The question here is which of 12 crystals of space group I4/mmm has a bulk modulus of 91.4 GPa, within 6.0 GPa. We calculate the bulk modulus one candidate at a time with PBE in VASP. The table below lists the mean nearest-neighbour distance for each candidate, taken from earlier calculations.

| candidate | mean nearest-neighbour distance (Å) |
|---|---|
| Sc2TeO2 | 2.347 |
| W2Ge | 2.734 |
| Be12Ni | 2.139 |
| Ba2HfO4 | 2.271 |
| Fe2Ni | 2.487 |
| Na4BrCl3 | 2.851 |
| SrCa2F6 | 2.422 |
| YSc2InN4 | 2.327 |
| PtBi2 | 2.997 |
| Al2CoNi | 2.478 |
| CsRb3I2Br2 | 3.634 |
| Ca2Bi | 3.277 |

We can use a trend from earlier results: among crystals of space group I4/mmm, when the mean nearest-neighbour distance goes up, the bulk modulus mostly goes down. So when the bulk modulus should be lower, we pick a candidate whose mean nearest-neighbour distance is larger.

We begin with SrCa2F6. The calculation gives 73.5 GPa.

With the value below the target, YSc2InN4 is tried next for its smaller mean nearest-neighbour distance of 2.327 Å. The result is 174.8 GPa.

A straight line through the two latest results crosses the target at a mean nearest-neighbour distance of about 2.405 Å. So we pick Sc2TeO2, with 2.347 Å, and get 89.5 GPa.

So this crystal is the one we wanted, and we are done.